### Finding the share of Te replaced by Se that gives BaTe (rock salt) the wanted lattice parameter a

We're searching for the share of Te replaced by Se that gives BaTe (rock salt) a lattice parameter a of 6.7732 Å, plus or minus 0.0200 Å, by running PBEsol in VASP at several settings. The set of possible runs is limited to 0, 25, 50, 75 and 100 %.

At 75 %, the first calculation comes out at 6.6611 Å.

That's under the target, and a single run doesn't show the direction. So we try 50 %, and that gives 6.7626 Å.

This is close enough to the target of 6.7732 Å, and we can stop.